Effect of pressure on the lattice parameter c of HfGeO4 (P-4m2)

The question is which pressure brings the lattice parameter c of HfGeO4 (P-4m2) to 5.328 Å, within 0.010 Å. It is answered with PBE in the unnamed plane-wave code. Values are available at 0, 4, 8 and 16 GPa. Other settings have no entries.

At 0 GPa, the first run gives 5.493 Å.

The last value was too high. It is known that pressure usually shortens the lattice parameters. The next run therefore uses 8 GPa, and the result is 5.332 Å. The target is met within the tolerance. The search ends after two runs.